To find a formation energy of −1.67 eV/atom within 0.08 eV/atom among 11 crystals of space group Pnma, we calculated the candidates one at a time with PBE in Quantum ESPRESSO 7.5.

The table below lists the mean nearest-neighbour distance of each candidate, as found in earlier calculations.

| candidate | mean nearest-neighbour distance (Å) |
|---|---|
| WPb2O5 | 2.056 |
| CoMoSi | 2.354 |
| PdSi | 2.458 |
| ZrPtSi | 2.586 |
| AgBiS | 2.553 |
| MgCO3 | 1.456 |
| VO2 | 1.831 |
| TiCu | 2.584 |
| PtSi | 2.436 |
| NiSi | 2.289 |
| CaSeO3 | 1.861 |

Among crystals of space group Pnma, a larger mean nearest-neighbour distance has mostly gone with a higher formation energy in earlier results, and the search uses that as a guide. We start with PtSi, which gives −0.67 eV/atom. Since that is too high, we pick WPb2O5, whose mean nearest-neighbour distance is smaller at 2.056 Å. Its result is −1.66 eV/atom. This is the crystal the search was after, found after two runs.